**Screening crystals of two elements for a target minimum direct gap**

Aim: find among 9 crystals of two elements one whose minimum direct gap is 0.8 eV, within 0.2 eV. Candidates are run one by one with r2SCAN in VASP 6.6.1. Before these calculations, all structures were relaxed with PBEsol.

The mean atomic mass of every candidate is already known and is listed below.

| candidate | mean atomic mass (u) |
|---|---|
| Na2S (antifluorite) | 26.01 |
| Zr3N4 (I-43d) | 47.10 |
| HfO2 (Pbca) | 70.16 |
| Si9Pb (I-4m2) | 46.00 |
| WSi2 (P6_222) | 80.00 |
| SiO2 (C222_1) | 20.03 |
| AlF3 (R-3c) | 20.99 |
| SiGe (Pmma) | 50.36 |
| Ir2Se3 (Pbcn) | 124.27 |

As a guide: in earlier results for crystals of two elements, a higher mean atomic mass usually came with a smaller minimum direct gap.

1. A first run on AlF3 returns a minimum direct gap of 8.8 eV.
2. Above target, hence a candidate with a higher mean atomic mass: Ir2Se3, with 124.27 u, giving 0.3 eV.
3. As the result is below the target, the next candidate should have a lower mean atomic mass. WSi2, at 80.00 u, comes out at 0.8 eV.

This is the crystal we were looking for, so the search stops here.